For VCoSi (Pnma), we seek the biaxial strain in the (001) plane that yields a mean nearest-neighbour distance of 2.313 Å to within 0.001 Å, by means of PET-OMAD-S calculations in UPET. No settings other than -1, -0.5, 0, +0.5 and +1 % were included in the calculations.

At 0 %, the first run returns 2.309 Å. The result to date is too low. It is established that stretching a crystal usually moves its atoms apart, so the search continues with +1 %, for which a value of 2.316 Å is obtained.

A linear estimate based on the last two runs places the target near +0.57 %. The closest setting available is +0.5 %, which yields 2.313 Å. Agreement with 2.313 Å is thus achieved within the tolerance, concluding the search after three runs.